**Selecting from crystals that contain silicon by elastic constant C44**

The aim is to find, among 8 crystals that contain silicon, a crystal whose elastic constant C44 is 115.0 GPa to within 4.0 GPa. Candidates are calculated one after another using vdW-DF-C09 in SIESTA 5.4.2. The volume per atom of each candidate is known from earlier calculations and is listed below.

| candidate | structure | volume per atom (Å³) |
|---|---|---|
| Fe3Si | Cu3Au type | 11.108 |
| ZnSiN2 | R3m | 10.562 |
| MnAlCoSi | F-43m | 11.072 |
| SiSn | zinc blende | 27.637 |
| Ni3Si | Cu3Au type | 10.441 |
| SiGe | zinc blende | 21.876 |
| Sr3SiO | Pm-3m | 24.860 |
| Cd2Si | antifluorite | 21.803 |

The selection is guided by a trend seen in earlier results for crystals that contain silicon: those with a larger volume per atom tend to have a lower elastic constant C44.

1. MnAlCoSi is calculated first. Its elastic constant C44 is 134.6 GPa.
2. Being too high, the last result points to a larger volume per atom. Fe3Si, with 11.108 Å³, is calculated next and gives 116.2 GPa.

This candidate satisfies the target within the tolerance, which completes the search after two runs.